We calculate the maximum atomic spin moment of Fe2CoPd (P4/mmm) with PBE in VASP at several values of the biaxial strain in the (001) plane, and stop when it reaches 2.809 μB within 0.004 μB. At present the workflow accepts just the settings -3.6, -2.4, -1.2 and 0 %.

The first run, at 0 %, gives 2.874 μB. At the outermost setting the first run gives a value that is too high. The remaining candidates all lie on one side, and the next run, with -2.4 %, gives 2.812 μB. With 2.812 μB at -2.4 %, we reach the target after two runs.